The target is a mean nearest-neighbour distance of 2.6400 Å for SnSeS (P3m1), within 0.0020 Å. The setting to vary is biaxial strain in the (0001) plane. Each run uses PBE+D3(BJ) in VASP 6.6.1. The settings at which a calculation may be performed are restricted to -1.6, -0.8, 0, +0.8 and +1.6 %.

Start at 0 %. The result is 2.6490 Å. So far the result was too high. It is known that stretching a crystal usually moves its atoms apart. That pointed to −0.8 % as the next setting. The run gave 2.6407 Å. This result is within the tolerance. In total the search used two runs.